## Searching among crystals of three elements for a chosen effective electron mass

Which of 12 crystals of three elements reaches an effective electron mass of 0.09 mₑ, within 0.02 mₑ? To answer this, I computed the effective electron mass of one candidate at a time with GLLB-SC in GPAW 26.7.0. The structures used here had been relaxed with PBEsol in advance. The minimum direct gap of every candidate is known from earlier calculations and is given in the following table.

```
candidate  structure  minimum direct gap (eV)
Mg3AsH3        Pm-3m                    4.776
K4HgP2          R-3m                    3.173
Mg3CdS4        P-43m                    4.899
ZnSnP2         I-42d                    1.675
HfSiO4         F-43m                    9.558
GaPO4            I-4                    8.614
MgBeSe2         P3m1                    4.603
NbAsO4        Pna2_1                    4.883
Na2PdC2        P-3m1                    2.322
Ca2PBr          R-3m                    3.473
Zn3BeS4         P3m1                    4.334
LiBO2         P2_1/c                    9.635
```

For crystals of three elements, previous results indicate that the effective electron mass is mostly larger when the minimum direct gap is larger. This guided my selection.

I started the search with Mg3AsH3, whose effective electron mass came out as 0.32 mₑ. That is too high. Moving to a smaller minimum direct gap, I calculated Ca2PBr, whose minimum direct gap is 3.473 eV, and found 0.48 mₑ. The result for Ca2PBr moved away from the target, contrary to the rule of thumb, so the minimum direct gap is evidently not all that matters. I continued the search nonetheless. Since the result is above the target, the next candidate was ZnSnP2, with a smaller minimum direct gap of 1.675 eV. This gave 0.10 mₑ. With this result inside the tolerance, I identified this crystal as the one sought.